I had 14 crystals of three elements and wanted one with a net spin moment per atom of 0.313 μB, give or take 0.070 μB. Using PBE in VASP, I calculated the net spin moment per atom for one candidate after another.

Earlier calculations already give the mean nearest-neighbour distance of each candidate, and I have collected them in the table below.

```
candidate  structure  mean nearest-neighbour distance (Å)
Fe3Co2Ni7       Pmmm                               2.4760
MgMnSe2        P-4m2                               2.5437
Mn2FeTe3         R32                               2.7083
FeAuSe2          R3m                               2.4240
Fe2NiPt         C2/m                               2.5534
V6AlIn          Pm-3                               2.4130
NdCuO2          R-3m                               1.9626
Li2MnF6        P-31c                               1.8896
MgFe2O4     I4_1/amd                               2.0050
VCo3N          Pm-3m                               2.0304
EuZnTe2         R-3m                               3.0371
TiTaO4        P2_1/c                               2.0163
BaCrO2        P4/mmm                               2.2005
VCo2Ge       Heusler                               2.4983
```

Among crystals of three elements, earlier results suggest that a larger mean nearest-neighbour distance mostly goes with a larger net spin moment per atom. That gave me a way to choose.

I began with NdCuO2 and got 0.750 μB. Since the value is too high, I chose Li2MnF6, with a mean nearest-neighbour distance of 1.8896 Å, which is smaller. The result is 0.333 μB. That meets the target of 0.313 μB, so this crystal is the one.